# Locating a target mean nearest-neighbour distance among crystals that contain lead

To identify which of 14 crystals that contain lead reaches a mean nearest-neighbour distance of 2.8380 Å, within 0.0400 Å, the candidates are calculated in turn with SevenNet-l3i5 in SevenNet. Each candidate is listed below with its mean atomic mass, known in advance.

| candidate | mean atomic mass (u) |
|---|---|
| Ge3PbTe2SeS (Pmm2) | 99 |
| ZrNbPb2O6 (Pmm2) | 69 |
| ZrNb2Pb3O9 (P4/mmm) | 70 |
| ZrPbSeO2 (P4/mmm) | 82 |
| Cs2Pb3Bi (R-3m) | 183 |
| PbO2 (rutile) | 80 |
| ZrNbPb2O6 (Fm-3m) | 69 |
| SrTi2PbO6 (Pmm2) | 49 |
| TiPbSO2 (Amm2) | 64 |
| AlGaPbO4 (Cc) | 53 |
| GePb5Se2S4 (C2/m) | 116 |
| Sr2TiPbO6 (P4/mmm) | 53 |
| Cd2PbO4 (I4/mmm) | 71 |
| Pb7SeS6 (R3m) | 123 |

Among crystals that contain lead, a larger mean nearest-neighbour distance is mostly seen where the mean atomic mass is higher, according to earlier results. This guides the selection.

For PbO2, taken first, the mean nearest-neighbour distance is found to be 2.1907 Å.

The result falls short of the target, and a candidate with a higher mean atomic mass is therefore chosen, namely Pb7SeS6 (123 u). It yields 2.8153 Å.

With this result, the search is concluded. This crystal meets the target.